At which biaxial strain in the (0001) plane does NaNO3 (R-3c) have a mean nearest-neighbour distance of 1.4917 Å? Tolerance 0.0007 Å. Runs use PBEsol in VASP. We can compute at -2.4, -1.2, 0, +1.2 and +2.4 % and at no other settings.

At 0 % the value is 1.4877 Å. Value too low at this point. Stretching a crystal usually moves its atoms apart, so we try +1.2 % next. The run gives 1.4915 Å. Target met. +1.2 % gives 1.4915 Å. Total: two runs.